# The volume per atom of GaSe (P6_3/mmc) as a function of biaxial strain in the (10-10) plane

The question here concerns GaSe (P6_3/mmc): for what biaxial strain in the (10-10) plane is its volume per atom equal to 24.70 Å³, within 0.06 Å³? I address it with HSE06+D3, as implemented in VASP 6.6.1. The available data are limited to the settings -1, 0, +1 and +2 %.

The run at 0 %, with which I began, gives 25.03 Å³. It is known that stretching a crystal usually gives it more volume. With the current value too high, this points me towards −1 %, where the result is 24.70 Å³. That is close enough to 24.70 Å³, and the search is complete.